The task is to find the pressure at which SnO2 (rutile) has a density of 7.32 g/cm³, to within 0.02 g/cm³. The answer is sought through rigid-ion Morse calculations in LAMMPS. Runs can be performed only at 0, 4, 8 and 12 GPa.

The initial run is made at 0 GPa and gives 6.97 g/cm³. It is known that pressure raises the density. With the current value too low, the appropriate next setting is therefore 4 GPa, giving 7.10 g/cm³. From the last two runs, a linear estimate puts the target at about 10.8 GPa. At 12 GPa, the nearest setting to this, the result is 7.33 g/cm³. That result lies within the tolerance, and the search is complete.